Cr (bcc): finding the pressure that gives the wanted lattice parameter a

Here we look for a pressure that brings the lattice parameter a of Cr (bcc) to 2.7814 Å. The tolerance is 0.0010 Å. The runs use LDA in Quantum ESPRESSO. Pick from 0, 3, 6 and 9 GPa. Those are the only settings we can run.

The first run, at 0 GPa, gives 2.7901 Å. With the value too high, we look to what we know: pressure usually shortens the lattice parameters. This points to 3 GPa, which gives 2.7812 Å.

This is close enough to the target of 2.7814 Å, and we stop after two runs. For exactly 2.7814 Å, we would need about 2.93 GPa, by interpolation between the runs.